### Matching a target electron affinity within films that contain arsenic

We screen 14 films that contain arsenic for an electron affinity of 3.69 eV, allowing 0.06 eV, with sequential HSE06@PBE calculations in GPAW 26.7.0. All calculations use structures that we first relax with r2SCAN.

The table below gives the band gap of every candidate from earlier calculations.

```
candidate,crystal structure,film,band gap (eV)
AlGa2Sb2As(010),Imm2,8.6 Å,1.289
Al3As2P(100),I-4m2,10.0 Å,1.538
Al5SbAs3P(010),Cm,4.1 Å,2.619
AlGaSbAs(11-20),P3m1,4.2 Å,2.243
In2AsP(11-20),R3m,4.2 Å,2.307
Ga3As2P(010),Imm2,17.8 Å,1.542
Al4GaAs5(010),Cm,6.0 Å,1.044
Ga5As3P2(100),Imm2,5.9 Å,0.930
AlGa3As2P2(010),Cm,5.9 Å,1.029
RbAsF6(11-20),R-3,11.4 Å,8.079
ZnSiAsP(010),Cc,7.7 Å,1.423
AlGaInAs3(11-20),P3m1,8.2 Å,1.783
Al2InAs3(11-20),P3m1,4.1 Å,2.550
Ga2InAsP2(010),Cm,4.0 Å,2.482
```

The choice of candidates follows a trend seen in earlier results for films that contain arsenic. In these, a larger band gap usually comes with a smaller electron affinity.

Al5SbAs3P(010) comes first, with a calculated electron affinity of 3.44 eV. Since the result is too low, the next candidate has a smaller band gap. AlGaInAs3(11-20) (1.783 eV) gives 3.69 eV. The crystal thus meets the target of 3.69 eV, and no further candidate is needed.